The question is which of 11 crystals that contain sulfur has a maximum zone-centre phonon frequency without LO shift of 458.74 cm⁻¹, within 9.00 cm⁻¹. I calculated the maximum zone-centre phonon frequency without LO shift one candidate at a time with PBE in VASP.

Here is the mean nearest-neighbour distance for each candidate, taken from earlier calculations:

| candidate | structure | mean nearest-neighbour distance (Å) |
|---|---|---|
| NaS | P-62m | 2.523 |
| Cd4SeS3 | P3m1 | 2.582 |
| ZnCd2S3 | P3m1 | 2.460 |
| Pb3SeS2 | P3m1 | 2.815 |
| NbCu3S4 | P-43m | 2.339 |
| BaS2 | I4/mmm | 2.494 |
| Cd4Te2SeS | Pm | 2.676 |
| Be2HgTe2S | P3m1 | 2.366 |
| Hg4TeSeS2 | P3m1 | 2.659 |
| Cu3TeS3Cl | R3m | 2.332 |
| AlGaCu2S4 | P-3m1 | 2.222 |

For crystals that contain sulfur, earlier results show that those with a larger mean nearest-neighbour distance mostly have a lower maximum zone-centre phonon frequency without LO shift, so I used that to guide the choice. The first run, on Hg4TeSeS2, gives 245.84 cm⁻¹. To bring the value up, Cu3TeS3Cl is chosen for its smaller mean nearest-neighbour distance (2.332 Å). Result: 333.73 cm⁻¹. That is too low. The next candidate has a smaller mean nearest-neighbour distance. It is AlGaCu2S4, at 2.222 Å, and it gives 461.33 cm⁻¹. That matches 458.74 cm⁻¹, so this is the crystal I was after, found in three runs.